**Searching crystals of space group P4/mmm for a target density of states near the Fermi level**

This part of the data set looks for a crystal among 10 crystals of space group P4/mmm whose density of states near the Fermi level is 0.13 states/eV per atom, to within 0.01 states/eV per atom. Candidates are calculated one after the other with r2SCAN+D3(BJ) in VASP 6.6.1.

For each candidate, the mean nearest-neighbour distance is already available from earlier calculations and is collected in the table that follows.

| candidate | mean nearest-neighbour distance (Å) |
|---|---|
| InAuO2 | 2.218 |
| CsLaPb2O6 | 2.299 |
| GaInTe2 | 3.013 |
| Al2SbP | 2.678 |
| ScAuO2 | 2.175 |
| HgSnF6 | 2.035 |
| PbP | 2.863 |
| HgPbF6 | 2.117 |
| Li2MgCuF6 | 2.087 |
| GaInS2 | 2.702 |

The choice of candidates followed a trend seen in earlier results for crystals of space group P4/mmm, where a larger mean nearest-neighbour distance mostly comes with a higher density of states near the Fermi level.

Calculating Al2SbP first yields a density of states near the Fermi level of 0.47 states/eV per atom. Since the value lies above the target, the search moves to a smaller mean nearest-neighbour distance and takes HgSnF6 (2.035 Å), which yields 0.11 states/eV per atom. A straight line through the last two results puts the target at a mean nearest-neighbour distance of about 2.071 Å. Of the candidates left, Li2MgCuF6 comes closest, with 2.087 Å, and gives 0.11 states/eV per atom. That result is too low, so the next candidate is a crystal with a larger mean nearest-neighbour distance: HgPbF6, whose mean nearest-neighbour distance is 2.117 Å. It gives 0.13 states/eV per atom. That result matches the target of 0.13 states/eV per atom, so this crystal is the one that was sought.